This entry searches 9 crystals of space group P2/m for a minimum direct gap of 2.94 eV. A deviation of 0.10 eV is accepted. Each candidate is calculated in turn with LAK in VASP. Relaxation of the structures was done separately, with PBE. The mean atomic mass of each candidate is already known. The table lists it.

<table>
<tr><th>candidate</th><th>mean atomic mass (u)</th></tr>
<tr><td>GaInSnO5</td><td>47.9</td></tr>
<tr><td>ScInCu2O4</td><td>43.9</td></tr>
<tr><td>Mg7ZnO8</td><td>22.7</td></tr>
<tr><td>ScAl2InN4</td><td>33.7</td></tr>
<tr><td>GaInCu2O4</td><td>47.0</td></tr>
<tr><td>Pb4Te2SeS</td><td>149.4</td></tr>
<tr><td>AlInCu2O4</td><td>41.6</td></tr>
<tr><td>InCu2BiO4</td><td>64.4</td></tr>
<tr><td>YScO3</td><td>36.4</td></tr>
</table>

Among crystals of space group P2/m, a higher mean atomic mass mostly goes with a smaller minimum direct gap. This rule comes from earlier results. It is used to pick the next candidate. For AlInCu2O4, the first candidate, the minimum direct gap is 1.51 eV. The value is too low. The search moves to a lower mean atomic mass. For Mg7ZnO8, with 22.7 u, the result is 4.64 eV. If the last two results are joined by a straight line, the target corresponds to a mean atomic mass of roughly 33.0 u. Among those not yet calculated, ScAl2InN4 (33.7 u) is nearest, and the result is 2.56 eV. The search ends without a match. The results so far and the rule that guided the search place the wanted mean atomic mass between 22.7 u and 33.7 u. No untried candidate has a mean atomic mass in that range. The closest result was that of ScAl2InN4, at 2.56 eV.